Crystals of space group C2/m screened for a given band gap

Which of 14 crystals of space group C2/m has a band gap of 6.6 eV, within 0.2 eV? Candidates were calculated one at a time with HSE06@PBE in GPAW. Before these calculations, the structures had been relaxed with r2SCAN.

The candidates, with their mean atomic mass as already known:

| candidate | mean atomic mass (u) |
|---|---|
| Pb3TeSe2 | 151 |
| Si6GeSnO16 | 26 |
| Tl6Br5Cl | 138 |
| Al2O3 | 20 |
| Cs2AgAuO2 | 100 |
| MoPb2O5 | 74 |
| Lu2Si2O7 | 47 |
| Sr2HfSnO6 | 57 |
| MgZn2SnO4 | 42 |
| HfMoN2O2 | 56 |
| Mg3Zn2Cd3S8 | 50 |
| Zr2Al2O7 | 32 |
| Ge3SnO8 | 39 |
| Si3GeO8 | 24 |

The choice was guided by earlier results for crystals of space group C2/m, in which a higher mean atomic mass mostly went with a smaller band gap. For Ge3SnO8, the first candidate, the band gap came out as 3.1 eV. Since the value fell short of the target, Al2O3, with its lower mean atomic mass of 20 u, was taken next, giving 6.6 eV. This crystal met the target within the tolerance, so the search ended here.